We sought which of 12 crystals that contain cobalt has a maximum zone-centre phonon frequency without LO shift of 132 cm⁻¹, within 9 cm⁻¹, calculating the maximum zone-centre phonon frequency without LO shift one candidate at a time with rVV10 in the unnamed code.

The mean atomic mass of each candidate, which was already known, is listed in the following table.

| candidate | structure | mean atomic mass (u) |
|---|---|---|
| MnCoBr2Cl2 | C2/m | 57.4 |
| CoCl2 | R-3m | 43.3 |
| CoCl2 | CdI2 type | 43.3 |
| CoCuH4O4 | P-1 | 19.1 |
| ZnCoSe2 | P-4m2 | 70.6 |
| Al2Co | CdI2 type | 37.6 |
| CoI2 | CdI2 type | 104.2 |
| CoCl3 | P3_212 | 41.3 |
| CoCuSe2 | P-4m2 | 70.1 |
| CdCoSe2 | P-4m2 | 82.3 |
| TiCoCl6 | R3 | 39.9 |
| Co3IrSi4 | R3 | 60.2 |

Since earlier results for crystals that contain cobalt show that a higher mean atomic mass mostly goes with a lower maximum zone-centre phonon frequency without LO shift, the candidates are chosen with this in mind. The first candidate is CoCuH4O4, with a calculated maximum zone-centre phonon frequency without LO shift of 3558 cm⁻¹. With the result above the target, we turned to CoI2, whose mean atomic mass of 104.2 u is higher, and found 137 cm⁻¹. This crystal is therefore the one that was looked for, and the search ends after two runs.